**Selection from films that contain gallium by minimum direct gap**

Here the question is which of 11 films that contain gallium reaches a minimum direct gap of 0.764 eV within 0.050 eV, answered by calculating one candidate at a time with PBEsol in VASP. Earlier calculations provide the mean nearest-neighbour distance of each candidate, as given in the table below.

| candidate | crystal structure | film | mean nearest-neighbour distance (Å) |
|---|---|---|---|
| AlGa2SbAs2(11-20) | P3m1 | 8.3 Å | 2.4807 |
| AlGa2As2P(11-20) | P3m1 | 4.0 Å | 2.3487 |
| GaTlAsP(11-20) | R3m | 6.2 Å | 2.4213 |
| Ga3In2P5(11-20) | R3m | 4.0 Å | 2.3471 |
| GaAlSb2(010) | Pmc2_1 | 7.5 Å | 2.6313 |
| MgScGaO4(11-20) | R3m | 6.6 Å | 1.9243 |
| GaAs(110) | – | 10 Å, As at the surface | 2.4427 |
| Ga3In3As5N(100) | – | 12 Å, N at the surface | 2.3132 |
| GaP(10-10) | – | 10 Å, P at the surface | 2.3112 |
| Ga2SeS(110) | Pmn2_1 | 10.4 Å | 2.3321 |
| Ga3AsP2(100) | I-4m2 | 3.9 Å | 2.3039 |

Since, for films that contain gallium, a larger mean nearest-neighbour distance has mostly been found together with a smaller minimum direct gap, this trend served as a guide for the choice. For Ga3AsP2(100), the first candidate, the result is 1.686 eV. Too high. A crystal with a larger mean nearest-neighbour distance is chosen, GaAs(110) (2.4427 Å), and gives 1.042 eV. Next, AlGa2SbAs2(11-20) is chosen, since its mean nearest-neighbour distance of 2.4807 Å lies nearest to 2.5026 Å, where a straight line through the last two results meets the target. It gives 1.084 eV. Contrary to the rule of thumb, the value for AlGa2SbAs2(11-20) lies further from the target, which indicates that the mean nearest-neighbour distance alone does not decide the outcome. As the value is above the target, GaAlSb2(010) is chosen next for its larger mean nearest-neighbour distance of 2.6313 Å, and it gives 0.745 eV. This crystal is therefore the one sought, and the search ends here.